## Searching among crystals that contain selenium for a crystal with a prescribed band gap

The task is to identify, among 11 crystals that contain selenium, a crystal whose band gap equals 1.74 eV within 0.06 eV. Calculations are performed with PBE+D3(BJ) in GPAW 26.7.0 for one candidate at a time. As a preliminary step, the crystal structures had been relaxed with PBE, and these structures were then used unchanged. Already available for every candidate is the mean atomic mass, listed in the following table.

| candidate | structure | mean atomic mass (u) |
|---|---|---|
| Zn7HgSe8 | Pm | 81 |
| In2CdSe4 | I-42m | 94 |
| Al2SeS | Pmn2_1 | 41 |
| Hg3TeSe2 | Imm2 | 148 |
| Zn2SeS | P3m1 | 60 |
| MgZnCd2Se4 | Pm | 79 |
| ZnCd3Se2S2 | Fmm2 | 78 |
| Zn2Be2TeSe3 | Pmm2 | 64 |
| ZnBe2CdTeSe3 | Pmm2 | 70 |
| Ga6SbPSe4 | C2/m | 74 |
| Cd3Se2S | Imm2 | 88 |

Earlier results for crystals that contain selenium show that those with a higher mean atomic mass mostly have a smaller band gap, and this guides the choice of the next candidate.

The search starts with Hg3TeSe2, whose band gap is calculated to be 0.00 eV. The result is below the target, so we continue with Zn2Be2TeSe3, a candidate with a lower mean atomic mass (64 u), and obtain 1.54 eV. The straight line through the last two results hits the target near 53 u in mean atomic mass. Of the crystals left, Zn2SeS is nearest, with 60 u. It comes out at 1.39 eV. The result for Zn2SeS moved away from the target, contrary to the rule of thumb, so the mean atomic mass is evidently not the only factor. The search continues nonetheless. Because the last result is too low, we move to Al2SeS, whose mean atomic mass of 41 u is lower. The calculation yields 1.73 eV. Since the value falls inside the tolerance, the search ends here with this crystal as the one sought.